**Search over the biaxial strain in the (100) plane for a specified density in Mn2Fe2Ni11Pd (Amm2)**

The aim here is to find the biaxial strain in the (100) plane at which Mn2Fe2Ni11Pd (Amm2) has a density of 9.086 g/cm³, within 0.010 g/cm³, using PBEsol calculations in VASP 6.6.1. The workflow supports runs at the following settings only: -1, 0, +1 and +2 %.

The search begins with a run at 0 %. The result is 9.161 g/cm³. At this point the result is too high. It is known that stretching a crystal usually lowers its density, so the search moves to +1 %, obtaining 9.086 g/cm³. At +1 % the result, 9.086 g/cm³, lies within tolerance of the target of 9.086 g/cm³, and the search ends after two runs.